**Tuning of the lattice parameter b of Cd4SeS3 (Cm) by pressure**

At which pressure does the lattice parameter b of Cd4SeS3 (Cm) come to 4.063 Å, within 0.006 Å? This is answered by PBE+D3(BJ) calculations carried out in GPAW. Calculations can be carried out only at 0, 2, 4 and 6 GPa.

At 0 GPa, a value of 4.180 Å is obtained. It is known that pressure usually shortens the lattice parameters. With the current value too high, 2 GPa was therefore chosen next, and 4.134 Å was obtained. A linear estimate from the last two runs puts the target near 5.1 GPa. At 6 GPa, the closest setting available, 4.063 Å is obtained. Since the target is reached within the tolerance, the search is complete.

A complete list of the runs, in chronological order, is given below.

| pressure (GPa) | b (Å) |
|---|---|
| 0 | 4.180 |
| 2 | 4.134 |
| 6 | 4.063 |